Among 11 crystals that contain phosphorus, which one has a minimum direct gap close to 1.24 eV? We accept anything within 0.04 eV. Each run is a PBEsol calculation in Quantum ESPRESSO 7.5. Each candidate comes with a known mean atomic mass. The table shows these values.

```
candidate      structure  mean atomic mass (u)
Sr2PI               R-3m                 83.28
AlGa4As4P            R3m                 63.65
AlIn4As2P3           R3m                 72.90
GaPO4               Pnma                 27.45
Ga4AsP3              R3m                 55.84
Ga4InAs2P3            Cm                 63.65
AlIn3As2P2          Pmm2                 72.90
Ga5BP6                Cm                 45.44
AlInP2                Cm                 50.94
ScAl2Ga3P6          P3m1                 41.16
Al2GaIn3As3P3         Cm                 65.49
```

Earlier results for crystals that contain phosphorus show a trend. Those with a higher mean atomic mass mostly have a smaller minimum direct gap. We use this to guide the choice.

Take ScAl2Ga3P6 first. It gives 1.56 eV.

Above target. We go to Ga5BP6, with its higher mean atomic mass of 45.44 u, and get 1.46 eV.

Fit a line through the two latest results. It suggests a mean atomic mass of roughly 54.86 u. Among the rest, Ga4AsP3 is closest with 55.84 u. That gives 1.21 eV.

That is close enough to the target. This crystal is the one, and it took three runs to find.